The goal: among 13 films with (11-20) faces, find an ionisation energy of 4.70 eV. Within 0.05 eV is fine. The ionisation energy comes from PBE, run in VASP, candidate by candidate. We already know the band gap of each candidate from earlier calculations. Here they are.

```
candidate,crystal structure,film,band gap (eV)
NaBiS2(11-20),R-3m,8.1 Å,1.898
ScAlO3(11-20),R3c,7.7 Å,3.678
Ge4SnTe4S(11-20),R3m,6.3 Å,0.669
Al3InP4(11-20),P3m1,4.0 Å,2.157
InCuSe2(11-20),R3m,4.2 Å,1.182
B3SbP2(11-20),P3m1,6.8 Å,0.257
GaInN2(11-20),P3m1,5.1 Å,0.552
Ga3Sb2As(11-20),P3m1,6.4 Å,0.222
CsRbI2(11-20),–,"11 Å, Rb at the surface",3.422
Ga2SbAs(11-20),R3m,10.6 Å,0.454
LiGaTe2(11-20),–,"11 Å, Te at the surface",0.671
Cd2SeS(11-20),R3m,4.3 Å,1.997
Ga2In2AsP3(11-20),R3m,8.2 Å,1.315
```

Here is a useful trend. Among films with (11-20) faces, when the band gap is larger, the ionisation energy is mostly higher too. Earlier results show this. We follow it.

1. Let's begin with Al3InP4(11-20). We get 5.86 eV.
2. The value is too high, so we move to a smaller band gap. We take Ga3Sb2As(11-20) (0.222 eV) and get 4.73 eV.

That is within the tolerance of the target. So we have found it, after two runs.